Finding the pressure that gives Sc4S3O3 (P2/m) the lattice parameter b we want

We run the unnamed code with r2SCAN+D3(BJ) on Sc4S3O3 (P2/m) and change the pressure until the lattice parameter b lands on 3.2633 Å, within 0.0060 Å. The runs are limited to 0, 4, 8, 12 and 16 GPa, and nothing in between.

Our first try is at 0 GPa, and it comes out at 3.3362 Å. Right now we are too high. Here the physics helps: pressure usually shortens the lattice parameters. That points us to 8 GPa, which gives 3.2868 Å. A straight line through the last two runs hits the target at about 11.8 GPa. The nearest setting we can use is 12 GPa, and it gives 3.2664 Å. That is within the tolerance, so we stop here after three runs.